At what share of Y replaced by Hf does the entropy at 298 K of YB2 (P6/mmm) reach 14.1 J/(K·mol of atoms), within 0.1 J/(K·mol of atoms)? Calculations with PBEsol in Quantum ESPRESSO answer this question. Only the settings 0, 33.3, 66.7 and 100 % can be computed.

The search starts at 33.3 %, where the value is 14.7 J/(K·mol of atoms).

This is too high. One run does not show which way to go, so a second run follows at 66.7 %. It gives 14.1 J/(K·mol of atoms). The tolerance is satisfied. The search therefore ends.